## On the strain along [11-20] under uniaxial stress needed for a given volume per atom in Ru (hcp)

Calculations with OFR2 in VASP are used to find at which strain along [11-20] under uniaxial stress the volume per atom of Ru (hcp) comes to 13.385 Å³, within 0.010 Å³. Runs could be performed at -1.5, -0.75, 0, +0.75 and +1.5 % and at no other settings.

The first run, at -1.5 %, gives 13.284 Å³. Here the value was too low, and stretching a crystal usually gives it more volume. The next setting chosen on that basis was -0.75 %, giving 13.337 Å³. By a linear estimate from the last two runs, the target lies at about -0.07 %. At 0 %, the nearest setting available, the value is 13.391 Å³. That result is within the tolerance, and no further runs were needed.

For reference, the following table gathers every run described above in the sequence in which it was made.

| strain (%) | volume per atom (Å³) |
|---|---|
| -1.5 | 13.284 |
| -0.75 | 13.337 |
| 0 | 13.391 |